Finding the biaxial strain in the (100) plane at which BaSrZr2O6 (Amm2) reaches a target minimum direct gap

Which biaxial strain in the (100) plane gives BaSrZr2O6 (Amm2) a minimum direct gap of 3.674 eV, within 0.020 eV? Runs with PBE in VASP are carried out until this is settled. The setup permits calculations at 0, +0.8, +1.6 and +2.4 %, and no other values can be chosen.

The first run, at 0 %, gives 3.522 eV. An extreme setting was tried first. Its result falls short of the target, which leaves settings on one side only. Next: +0.8 %, with 3.565 eV. The last two runs suggest, by a linear estimate, a setting of about +2.83 %. The closest one available is +2.4 %, and it yields 3.709 eV. The runs at +0.8 % and +2.4 % fall on either side of the target, so we continue at +1.6 % and obtain 3.625 eV. The results for the neighbouring settings +1.6 % and +2.4 % enclose the target of 3.674 eV, but both miss the tolerance. Of the two, +2.4 % is closer, at 3.709 eV. A linear fit between them suggests that the target would be met at about +2.07 %.

All of the runs discussed so far are collected in the following table, in the order of execution.

| strain (%) | minimum direct gap (eV) |
|---|---|
| 0 | 3.522 |
| 0.8 | 3.565 |
| 2.4 | 3.709 |
| 1.6 | 3.625 |